Using MACE at the MACE-MPA-0 level, we calculate the defect formation energy of 14 aluminium vacancies one at a time until a value of 3.633 eV, within 0.400 eV, is found.

For each candidate, the outward shift of the neighbours is already available from earlier calculations and is reported below.

| candidate | crystal structure | defect | mean outward shift of neighbours (Å) |
|---|---|---|---|
| ThAl8Fe4 | I4/mmm | Al vacancy (14-fold site), cell of 25 atoms | -0.01 |
| MgAlInO4 | R3m | Al vacancy, cell of 27 atoms | 0.24 |
| Al3SbAs2 | P3m1 | Al vacancy (next to 4 As), cell of 23 atoms | -0.17 |
| Al5Cu | P-3m1 | Al vacancy (site 2 of 3), cell of 23 atoms | -0.03 |
| Al5As2P3 | R3m | Al vacancy (site 2 of 5), cell of 29 atoms | -0.32 |
| Al2Ga2SnO8 | C2/m | Al vacancy, cell of 38 atoms | 0.23 |
| AlGa2As3 | Cm | Al vacancy (site 1 of 2), cell of 23 atoms | -0.25 |
| Al3Ga2InAs2P4 | P1 | Al vacancy (site 3 of 3), cell of 35 atoms | -0.14 |
| AlSb | wurtzite | Al vacancy, −0.75% biaxial strain in the (0001) plane, cell of 35 atoms | -0.27 |
| CeAl2 | cubic Laves | Al vacancy, cell of 23 atoms | -0.03 |
| AlIn2As2P | Imm2 | Al vacancy, cell of 29 atoms | -0.17 |
| GaAl3N4 | Pmn2_1 | Al vacancy (site 2 of 3), cell of 31 atoms | 0.44 |
| AlGaPN | P3m1 | Al vacancy (next to 3 N), cell of 35 atoms | 0.79 |
| Sc2AlGaN4 | I-4 | Al vacancy, cell of 31 atoms | 0.32 |

For aluminium vacancies, earlier data suggest that the defect formation energy is mostly higher where the outward shift of the neighbours is larger, which is used to direct the search.

For the first candidate, the Al vacancy in Al2Ga2SnO8, the calculated defect formation energy is 12.439 eV.

As this exceeds the target, a crystal with a smaller outward shift of the neighbours is chosen next: the Al vacancy in Al5As2P3, with -0.32 Å, which gives 3.618 eV.

The result agrees with 3.633 eV within the tolerance, so this crystal is the one sought.